The question: which of 11 crystals of space group Pm has a formation energy of -0.31 eV/atom, within 0.04 eV/atom? The formation energy is calculated with PET-OMAD-S in UPET, for one candidate at a time. Below is the volume per atom for each candidate. These values come from earlier calculations.

| candidate | volume per atom (Å³) |
|---|---|
| Si5PbN8 | 11.389 |
| In3AgSbAsSe2 | 29.286 |
| Si4GeSn3 | 25.344 |
| Ti3PtGe4 | 15.802 |
| GaIn3SbP3 | 26.116 |
| Al2GaInSb2As2 | 27.080 |
| Si5GeN8 | 10.786 |
| Si3Ge3Sn2 | 24.381 |
| AlGa3SbAs2P | 23.415 |
| Al3Ga2B3N8 | 8.839 |
| Al2In4SbP5 | 24.865 |

Earlier work on crystals of space group Pm helps here. In those crystals, the formation energy mostly rises as the volume per atom rises. So we pick candidates accordingly.

1. The first candidate is Al2In4SbP5. Its formation energy comes out at -0.26 eV/atom.
2. This is above the target. Next comes Si3Ge3Sn2, whose volume per atom is smaller: 24.381 Å³. It gives 0.09 eV/atom.
3. Against the rule of thumb, Si3Ge3Sn2 takes us further from the target. The volume per atom is clearly not the only factor. We keep going. A smaller volume per atom should bring the value down. So we try Ti3PtGe4, at 15.802 Å³. The result is -0.54 eV/atom.
4. A larger volume per atom should bring the value up. So we try AlGa3SbAs2P, at 23.415 Å³. The result is -0.28 eV/atom.

AlGa3SbAs2P gives -0.28 eV/atom, which meets the target of -0.31 eV/atom. That took four runs.